The lattice parameter a of CoSi (CsCl type) as a function of share of Co replaced by In: locating a target value

Our question concerns CoSi (CsCl type): which share of Co replaced by In yields a lattice parameter a of 2.764 Å within 0.004 Å? We proceed by running MACE-MPA-0 calculations in MACE 0.3.16. Since calculations could be done at 0, 3.12, 6.25 and 12.5 % only, the question must be answered among these values.

The first run, at 0 %, gives 2.751 Å.

Starting from the end of the range gave a value that was too low. That leaves settings on one side only. With 3.12 % the result is 2.772 Å.

The target of 2.764 Å lies between the results for 0 % and 3.12 %, which are neighbouring settings, but neither result is within the tolerance. The closer of the two is 3.12 %, at 2.772 Å. A straight line between them would reach the target at about 1.9 %.